Among 8 crystals that contain indium, a crystal with a bulk modulus of 38 GPa, within 3 GPa, was sought by calculating the bulk modulus of one candidate after another with PET-OMat-S in UPET.

Values of the mean nearest-neighbour distance from earlier calculations are available for all candidates and are given in the table.

| candidate | mean nearest-neighbour distance (Å) |
|---|---|
| Ga2In3Sb4As (Imm2) | 2.7280 |
| InSbAsN (P3m1) | 2.3693 |
| InFe3 (Cu3Au type) | 2.6956 |
| Ga4In2AsN5 (Cm) | 2.0490 |
| InCuSnBi (P3m1) | 2.8276 |
| Ga2InSb2As (Imm2) | 2.5950 |
| YScAl8In2N12 (Cm) | 1.9482 |
| Na3InCo2O6 (C2/m) | 2.0808 |

The choice was guided by earlier results for crystals that contain indium, in which a larger mean nearest-neighbour distance usually accompanied a lower bulk modulus.

The first candidate is InSbAsN, whose bulk modulus comes out as 60 GPa.

Too high a value calls for a larger mean nearest-neighbour distance, so Ga2InSb2As, with 2.5950 Å, follows and gives 45 GPa.

The straight line connecting the two most recent results reaches the target at a mean nearest-neighbour distance of about 2.7003 Å, so InFe3, with 2.6956 Å, is calculated next. It gives 124 GPa.

Against the general tendency, InFe3 lies further from the target, indicating that other factors besides the mean nearest-neighbour distance play a part. As the value is above the target, InCuSnBi is chosen next for its larger mean nearest-neighbour distance of 2.8276 Å, and it gives 39 GPa.

This crystal is therefore the one that was sought, and the search ended there.